Wanted is the biaxial strain in the (0001) plane at which the band gap of BN (P6_3/mmc) comes to 3.640 eV, give or take 0.020 eV. The answer comes from calculations with rev-vdW-DF2 in VASP. Results can be obtained at -2, -1, 0, +1 and +2 % only.

The search begins at 0 %, which gives 3.488 eV.

The result lies below the target. The direction is not yet known from a single run. A second run at -2 % gives 3.646 eV.

This is within the tolerance. The search ends.